We looked for a transverse speed of sound of 3.8 km/s, within 0.1 km/s, among 11 crystals of space group P3m1. One candidate at a time was calculated with MACE-MPA-0 in MACE.

The mean atomic mass of each candidate is already known and is listed below.

| candidate | mean atomic mass (u) |
|---|---|
| Ti3Ta3Al2C4 | 65.7 |
| Si3Sn | 50.7 |
| MgZrN2 | 35.9 |
| ScAlInN3 | 38.1 |
| InCoNi | 77.5 |
| MnSnPN | 54.7 |
| Al2In2Sb2PN | 71.5 |
| TaCo2Cu | 90.6 |
| Al2Ga4As5N | 60.1 |
| AlGa2P2N | 40.4 |
| Zn4Te2SeS | 78.5 |

Earlier results for crystals of space group P3m1 show that those with a higher mean atomic mass mostly have a lower transverse speed of sound. This trend guides the choice of candidates.

1. The first candidate was Zn4Te2SeS, with a transverse speed of sound of 2.0 km/s.
2. With the result below the target, we turned to AlGa2P2N, whose mean atomic mass of 40.4 u is lower. It yielded 3.5 km/s.
3. To raise the result, the next candidate needed a lower mean atomic mass. MgZrN2, with 35.9 u, gave 3.8 km/s.

It is therefore the crystal that was looked for. The search required three runs.